**The maximum zone-centre phonon frequency without LO shift of crystals of space group Pmm2 and the choice of a crystal**

The question is which of 10 crystals of space group Pmm2 has a maximum zone-centre phonon frequency without LO shift of 609 cm⁻¹, within 20 cm⁻¹. The maximum zone-centre phonon frequency without LO shift is calculated with PET-OMat-S in UPET, one candidate at a time. For each candidate the mean nearest-neighbour distance is known from earlier calculations and appears in the following table.

```
candidate     mean nearest-neighbour distance (Å)
ZrSiSnC                                    2.1902
ZrNbSiGe                                   2.6755
AlGa3P3N                                   2.2334
TiWSiC                                     2.2873
YHf2Ta                                     3.0454
Ga4In4Sb5As3                               2.6645
Fe3Co4Ni5                                  2.4811
Al3Ni3Ru2                                  2.4926
Co3Ni3Sn2                                  2.5545
AlGaSbAs                                   2.5587
```

Among crystals of space group Pmm2, a larger mean nearest-neighbour distance has mostly come with a lower maximum zone-centre phonon frequency without LO shift in earlier results, which guides the selection.

Starting with ZrNbSiGe, the result is 339 cm⁻¹. Since the result is too low, TiWSiC is taken next, with its smaller mean nearest-neighbour distance of 2.2873 Å. It gives 599 cm⁻¹. This crystal matches the target, and the search ends here.